Here we search for the biaxial strain in the (0001) plane that gives Li2TaNbS6 (R3) a mean nearest-neighbour distance of 2.3544 Å, with a tolerance of 0.0010 Å, by running PET-MAD-S 1.6 calculations in UPET. Runs are available at -2, -1, 0, +1 and +2 % and at no other settings.

We start at 0 % and get 2.3487 Å. The result is too low, and stretching a crystal usually moves its atoms apart. Following that, we choose +1 % for the next run and obtain 2.3541 Å. This result is close enough to the target, so the search stops after two runs.